We look for the biaxial strain in the (001) plane at which K2TaVO6 (Amm2) has a band gap of 3.382 eV, within 0.006 eV, using HSE06 in the unnamed code. The crystal structures were relaxed beforehand with PBEsol. Keep in mind that runs can be done only at -2.25, -1.5, -0.75 and 0 %.

Our first run is at 0 %. It yields 3.344 eV. An extreme setting was used first, and the result was too low. The remaining candidates all lie on one side of it. Next is −1.5 %, with a result of 3.418 eV. A straight line through the last two runs reaches the target at about −0.77 %. The nearest available setting is −0.75 %, which gives 3.380 eV. That is within the tolerance, which ends the search after three runs.